**Search over biaxial strain in the (001) plane for the target volume per atom of TiO2 (I4_1/amd)**

Runs with PBE in the unnamed code determine at which biaxial strain in the (001) plane the volume per atom of TiO2 (I4_1/amd) equals 11.592 Å³, within 0.020 Å³. For this question, the workflow performs runs at -3, -1.5, 0, +1.5 and +3 % and at no intermediate setting.

A first run at 0 % returns 11.667 Å³. The value so far is too high. Since stretching a crystal usually gives it more volume, the search moves to -3 %, which gives 11.517 Å³. A straight line through the two latest results meets the target near -1.5 %, so the next run uses -1.5 % and returns 11.587 Å³. With the result inside the tolerance around the target of 11.592 Å³, the search finishes after three runs.